For Zr3HfO8 (P-4m2), the biaxial strain in the (001) plane is to be found at which the band gap comes to 4.995 eV, with a tolerance of 0.020 eV. The runs are done with mBJ in VASP. All structures had been relaxed beforehand, with PBEsol. The runs are restricted to -2, -1, 0, +1 and +2 %.

A starting run at −2 % yields 5.288 eV.
Too high a value was returned by the first run, made at an extreme setting. This left settings on a single side, of which 0 % was taken next. It gave 5.168 eV.
From a straight line through the last two results, the target is expected near +2.9 %. The run is made at +2 % and gives 4.798 eV.
About +0.9 % is obtained as a linear estimate from the last two runs. +1 % is the nearest setting available, and 5.001 eV is found there.
Since the tolerance is satisfied, the search stops at this point, after four runs.